### Locating a target volume per atom for HfC (rock salt) by varying the share of Hf replaced by V

We seek the share of Hf replaced by V at which HfC (rock salt) attains a volume per atom of 10.638 Å³, within 0.200 Å³, using PBEsol calculations in GPAW. Calculations are, however, available only at 0, 33.3, 66.7 and 100 %, so the answer must be drawn from these settings alone.

The first run, at 33.3 %, gives 11.181 Å³. The result lies above the target, but one run cannot indicate the direction to move. A second run at 100 % gives 8.800 Å³. Since 33.3 % and 100 % bracket the target, 66.7 %, lying between them, is tried next and yields 9.999 Å³. No setting meets the requirement. The target of 10.638 Å³ lies between the results for 33.3 % and 66.7 %, which are neighbouring settings, but neither result is within the tolerance. The closer of the two is 33.3 %, with 11.181 Å³. Linear interpolation between them reaches the target at about 49 %.